Task: among 10 crystals of space group P4mm that contain oxygen, locate one whose lattice parameter a lies within 0.01 Å of 3.65 Å. Each candidate gets its own rev-vdW-DF2 calculation in VASP 6.6.1. For guidance we list the known mean atomic mass of each candidate:

\begin{tabular}{lr}
\hline
candidate & mean atomic mass (u) \\
\hline
LiBiO2 & 62 \\
SnPb3O4 & 101 \\
GeSnCl2O2 & 49 \\
Cd2CuSn3O6 & 62 \\
ZnCdSnO3 & 57 \\
LiAsO2 & 28 \\
ZnCdPbO3 & 72 \\
ZnCdGeO3 & 50 \\
ZrTi2Pb3O9 & 64 \\
ZnCuO2 & 40 \\
\hline
\end{tabular}

Earlier results for crystals of space group P4mm that contain oxygen show that those with a higher mean atomic mass mostly have a larger lattice parameter a. This guides the choice of candidates.

We begin the search at ZnCdSnO3, which yields 3.96 Å.

The result lies above the target. Next is ZnCuO2, whose mean atomic mass is lower (40 u), and it yields 3.90 Å.

Since the value is too high, we try LiAsO2, which has a lower mean atomic mass (28 u). Result: 3.65 Å.

The result meets the target of 3.65 Å, so this crystal is the answer.